### A crystal with a set net spin moment per atom among crystals that contain chromium

Among 15 crystals that contain chromium, one with a net spin moment per atom of 0.16 μB, within 0.04 μB, is sought. Each candidate gets a separate WC calculation in SIESTA. Before these calculations, all structures had been relaxed with PBEsol. Earlier calculations provide these densities of states near the Fermi level for the candidates:

```
candidate,structure,DOS within 0.2 eV of the Fermi level (states/eV per atom)
Sr2CrCoO6,P4/mmm,0.65
LaCrAsO,P4/nmm,0.33
CrN,rock salt,1.20
CrCoGe,P6_3/mmc,0.92
TiCr2MoN4,P2/m,0.49
CrCdSe2,R3m,0.51
LaCrGe2,Cmcm,0.58
Ba2VCrS6,P-3m1,0.37
Ti4CrAlN2,P-6m2,0.64
Ti2CrC2N,I4mm,0.49
Ta4CrC5,R-3m,0.33
CrAlCo2,Heusler,0.96
MnCrB8,P2/m,0.22
Cr2NiS4,C2/m,0.48
CrSb,NiAs type,0.53
```

The choice draws on earlier results for crystals that contain chromium: there, a higher density of states near the Fermi level usually comes with a larger net spin moment per atom.

The first run, on Ba2VCrS6, yields 0.26 μB. The value exceeds the target, which points to a lower density of states near the Fermi level. Ta4CrC5, with 0.33 states/eV per atom, gives 0.18 μB. This crystal is the one sought, and the search ends.